### Finding the biaxial strain in the (001) plane that gives La2Ti2O7 (Fd-3m) a chosen maximum zone-centre phonon frequency without LO shift

For La2Ti2O7 (Fd-3m), which biaxial strain in the (001) plane gives a maximum zone-centre phonon frequency without LO shift of 679.0 cm⁻¹, within 0.3 cm⁻¹? We answer this with calculations in MACE, using MACE-MPA-0. A run may be requested at -1, 0, +1 and +2 %, but not at any other setting.

The search starts at 0 %. The result there is 680.2 cm⁻¹. That is too high, and one run does not show which way to go, so a second run is made at −1 %. It gives 695.7 cm⁻¹. The last step went the wrong way, so the next run is at +2 %, on the other side. It gives 678.1 cm⁻¹. The results at 0 % and +2 % bracket the target. The next run is therefore at +1 %, between them, and yields 678.9 cm⁻¹. The value lies inside the tolerance, so the search finishes with four runs.